**Finding the pressure that gives SnO (Cmc2_1) a chosen minimum direct gap**

Calculations with rev-vdW-DF2 in VASP 6.6.1 seek the pressure at which the minimum direct gap of SnO (Cmc2_1) equals 1.574 eV, within 0.030 eV. Calculations are available only at 0, 2, 4 and 6 GPa.

The search starts at 0 GPa. This gives 1.669 eV. A result that is too high at an extreme setting leaves settings on one side only. The search therefore continued with 2 GPa. This run gave 1.503 eV. No available setting met the tolerance. The target of 1.574 eV lies between the results for 0 GPa and 2 GPa, but neither is close enough. The closer result came from 2 GPa, with 1.503 eV. A straight line between the two results reaches 1.574 eV at about 1.1 GPa.